CoSn (P6/mmm): setting the transverse strain through the choice of strain along [0001] under uniaxial stress

The aim was a transverse strain of -0.290 % for CoSn (P6/mmm), to within 0.060 %, by adjusting the strain along [0001] under uniaxial stress. The calculations used LDA in SIESTA 5.4.2. Runs are possible at -3, -1.5, +1.5 and +3 % and at no other settings.

At -1.5 %, the calculation gives 0.325 %. At this point the result is too high. It is known that a crystal that is stretched in one direction usually shrinks across it, so the search moves to +3 %. This gives -0.589 %. Drawing a straight line through the two most recent points puts the target near +1.5 %, so the next run is at +1.5 %, the closest setting available, and it yields -0.294 %. The target is met at +1.5 %, where the calculation gives -0.294 %. In total, three runs were made.